The task is to find which of 10 point defects in crystals that contain indium reaches a maximum gap near the Fermi level of 1.66 eV ±0.06 eV. Candidates are run one by one with PBEsol in SIESTA. Previous calculations provide the distance to the site's neighbours for each candidate, listed below.

| candidate | crystal structure | defect | mean distance to neighbours (Å) |
|---|---|---|---|
| AlInAs2 | R3m | 7.14% Sn | 2.69 |
| SrLiIn3P4 | P-43m | 8.33% Cd | 2.62 |
| LiInTl2F6 | Fm-3m | Ge-doped, cell of 40 atoms | 1.85 |
| ScInN2 | R-3m | 25% Zr, +1.2% biaxial strain in the (0001) plane | 2.26 |
| InAlSb2 | R3m | 14.3% Cd, −1% biaxial strain in the (0001) plane | 2.78 |
| In2O3 | R-3c | 25% Sn | 2.19 |
| ScInCu2O4 | P2/m | Cd-doped, cell of 32 atoms | 2.29 |
| GaInP2 | P3m1 | Cd-doped, cell of 36 atoms | 2.53 |
| Sc3In2N5 | C2/m | Ti-doped, cell of 30 atoms | 2.17 |
| ScAl2InS6 | R3 | 25% Hg | 2.68 |

Earlier results for point defects in crystals that contain indium show that a larger distance to the site's neighbours mostly goes with a smaller maximum gap near the Fermi level, which guides the choice here.

I started with SrLiIn3P4 with 8.33% Cd. Its maximum gap near the Fermi level comes out as 0.46 eV. Too low. A smaller distance to the site's neighbours should help, so the next candidate is ScInN2 with 25% Zr, with a distance to the site's neighbours of 2.26 Å. It gives 1.70 eV. It matches 1.66 eV, which ends the search after two runs.